At which share of In replaced by Al does the maximum zone-centre vibration frequency of ScIn2N3 (Cc) reach 551.8 cm⁻¹, within 7.0 cm⁻¹? MACE-MPA-0 calculations in MACE 0.3.16 are used to find out. Runs are available only at 0, 25, 50, 75 and 100 %.

The search starts at 75 %, where the value is 656.5 cm⁻¹. This is too high, and one run does not show which way to go, so a second run is made at 100 %. It gives 696.1 cm⁻¹. A straight line through the last two runs reaches the target at about 9 %. The nearest available setting, 0 %, gives 549.6 cm⁻¹. This is within the tolerance, and the search ends.